**Solution: picking one of the crystals of space group I-42m with a set mean nearest-neighbour distance**

Using r2SCAN in VASP, candidates among 8 crystals of space group I-42m are calculated one by one until one has a mean nearest-neighbour distance within 0.03 Å of 2.02 Å.

The table gives the known mean atomic mass of the candidates:

\begin{tabular}{lr}
\hline
candidate & mean atomic mass (u) \\
\hline
AlAgHg2S4 & 83.03 \\
ZnGa2S4 & 47.58 \\
Al3InSb4 & 85.35 \\
CaZn3O4 & 37.53 \\
ZnAu2SiS4 & 76.96 \\
GaAgHg2Te4 & 136.15 \\
MgZn3O4 & 35.56 \\
Si7Pb & 50.47 \\
\hline
\end{tabular}

Since earlier results for crystals of space group I-42m mostly pair a higher mean atomic mass with a larger mean nearest-neighbour distance, this trend directs the search.

1. Candidate one, MgZn3O4, has a mean nearest-neighbour distance of 1.97 Å.
2. Too low. Next is CaZn3O4, chosen for its higher mean atomic mass of 37.53 u, and it gives 2.01 Å.

Match found. The search is complete after two runs.